We look for the pressure that brings the density of Si2GeC (Cm) to 3.943 g/cm³, with a tolerance of 0.020 g/cm³, using PET-OMat-S calculations in UPET. Calculations are possible at 0, 4, 8 and 16 GPa, but not at any setting in between.

A first run at 0 GPa yields 3.804 g/cm³.

The value so far is too low. Since pressure raises the density, the next setting should be 8 GPa, which gives 4.052 g/cm³.

A straight line through the last two runs reaches the target at about 4.5 GPa. The nearest available setting is 4 GPa, which gives 3.934 g/cm³.

As this falls within the tolerance, we stop the search, having made three runs in total.